At which strain along [010] under uniaxial stress does the volume per atom of Al4SbAsP2 (Pmm2) come to 22.395 Å³, within 0.020 Å³? I answered this with calculations using LDA in GPAW. Only -2, -1, 0, +1 and +2 % can be used as settings.

A first run at 0 % results in 22.511 Å³. I found the value to be too high. As stretching a crystal usually gives it more volume, the next setting to try was -1 %, and it gave 22.404 Å³. That is close enough to the target of 22.395 Å³, and no further runs were needed.